Using rVV10 in the unnamed plane-wave code, we will search for the pressure at which the mean nearest-neighbour distance of Ge5C7 (P3m1) comes to 1.822 Å, allowing a deviation of 0.001 Å. Before you choose, check which settings are available. The calculations exist only for 0, 1, 2 and 4 GPa.

Starting at 4 GPa, the result is 1.814 Å. So far the value is too low. Since pressure usually brings the atoms closer together, the next setting should lie on the side this points to, so we try 2 GPa. It gives 1.819 Å. A straight line through the last two runs reaches the target at about 0.8 GPa. The nearest available setting is 1 GPa, which gives 1.822 Å. We are now within the tolerance, which ends the search after three runs.